The target is a lattice parameter a of 8.31 Å for Si2GeSn3N8 (Pm), within 0.01 Å. The setting to vary is share of Sn replaced by Hf. Each run uses PET-OMat-S in UPET. The settings at which a calculation may be performed are restricted to 0, 33.3, 66.7 and 100 %.

The search begins at 100 %. There the value is 8.23 Å. The first run used a setting at one end of the range. Its result was too low. Only settings on one side remain. The next run uses 33.3 %. It gives 8.31 Å. This meets the target. The setting is 33.3 %, and the value is 8.31 Å.